The search covers 9 films that contain indium. For each candidate, the unnamed code calculates the band gap with PBE. The target is 1.337 eV, with a tolerance of 0.070 eV. The table below gives the known mean nearest-neighbour distance of each candidate. The values are taken from earlier calculations.

| candidate | crystal structure | film | mean nearest-neighbour distance (Å) |
|---|---|---|---|
| GaIn4As5(010) | Imm2 | 10.8 Å | 2.602 |
| GaInAsN(11-20) | R3m | 3.8 Å | 2.063 |
| In2Ni3Sb2(010) | Cm | 8.1 Å | 2.555 |
| Ga3InN4(010) | Cm | 6.6 Å | 1.927 |
| ScInO3(11-20) | R3c | 10.9 Å | 2.063 |
| YGaIn2N4(010) | Cm | 7.1 Å | 2.031 |
| InTlP2(11-20) | R3m | 4.3 Å | 2.540 |
| In2Sb(110) | – | 15 Å, Sb at the surface | 3.331 |
| MgIn5(10-10) | P-62m | 5.0 Å | 3.142 |

Earlier results cover films that contain indium. They show that a larger mean nearest-neighbour distance mostly comes with a smaller band gap. The workflow uses this to pick candidates.

The search starts with MgIn5(10-10). The result is 0.000 eV. The target is higher than this result. The next choice is GaInAsN(11-20), whose mean nearest-neighbour distance is smaller, at 2.063 Å. It gives 1.627 eV. Since the value is too high, the next crystal needs a larger mean nearest-neighbour distance. In2Ni3Sb2(010) has a mean nearest-neighbour distance of 2.555 Å. Its calculated value is 0.000 eV. The result lies below the target. The search moves to a smaller mean nearest-neighbour distance. The next candidate is InTlP2(11-20), with 2.540 Å. It yields 1.382 eV. This crystal meets the tolerance. The search among candidates is complete.